### Search for the biaxial strain in the (100) plane at which SiGeO4 (Cmmm) reaches a set volume per atom

At which biaxial strain in the (100) plane does the volume per atom of SiGeO4 (Cmmm) come to 8.967 Å³, within 0.020 Å³? I settle this with rigid-ion Morse calculations in LAMMPS. I can run the calculations only at the following settings: -2, -1, 0, +1 and +2 %.

I start at 0 %. The result is 8.868 Å³. So far the value is too low. It is known that stretching a crystal usually gives it more volume. I therefore choose +1 % as the next setting and obtain 8.973 Å³.

The result lies within the tolerance. I end the search after two runs. Interpolating the results, exactly 8.967 Å³ corresponds to about +0.94 %.